## Setting the density of RbBr (rock salt) by adjusting the pressure

The aim is to find the pressure giving RbBr (rock salt) a density of 3.73 g/cm³, accurate to 0.04 g/cm³. Each run is a PBEsol calculation in Quantum ESPRESSO. Only the settings 0, 1.5, 3 and 4.5 GPa are available for runs.

The search begins with a run at 0 GPa, giving 3.43 g/cm³. As pressure raises the density, and the result so far is too low, 3 GPa is tried next. It yields 3.97 g/cm³.

A straight line through the last two runs reaches the target at about 1.7 GPa. The nearest available setting is 1.5 GPa, which gives 3.74 g/cm³. That is within the tolerance, and the search is complete.